Find the share of Ge replaced by Si for which the lattice parameter a of Ge3N4 (Fd-3m) is 8.084 Å, to within 0.020 Å. The lattice parameter a comes from PBEsol calculations in Quantum ESPRESSO. The available settings are 0, 33.3, 66.7, 83.3 and 100 %. There are no runs at any other setting.

At 83.3 %, the result is 7.830 Å. 100 % next, since the result is too low and a single run shows no direction. It gives 7.746 Å.

On a straight line through the last two results, the target sits at about 33 %. At 33.3 %, the nearest setting, we get 8.074 Å. Inside the tolerance. The search finishes after three runs.